Goal: find the strain along [010] under uniaxial stress that brings the volume per atom of B2PN (Cm) to 9.546 Å³ within 0.010 Å³, using r2SCAN+D3(BJ) calculations in GPAW 26.7.0. My runs are limited to -1.5, -0.75, 0, +0.75 and +1.5 %.

A first calculation at 0 % yields 9.603 Å³.

Status: the value is too high. From physics, stretching a crystal usually gives it more volume. I therefore ran −0.75 % next, which returned 9.551 Å³. This value is acceptable, and I stopped the search.